### Search for the biaxial strain in the (100) plane at which Sn2SeS3 (Pm) reaches a target mean nearest-neighbour distance

The mean nearest-neighbour distance of Sn2SeS3 (Pm) is to reach 2.6239 Å, within 0.0010 Å, by choice of the biaxial strain in the (100) plane. Runs use PBE+D3(BJ) in GPAW. Calculations can be run at 0, +1, +2 and +3 % only.

At 0 % the result is 2.6041 Å. The value so far is too low. Since stretching a crystal usually moves its atoms apart, the next run uses +2 %, which gives 2.6237 Å. This meets the target within the tolerance. The search ends after two runs.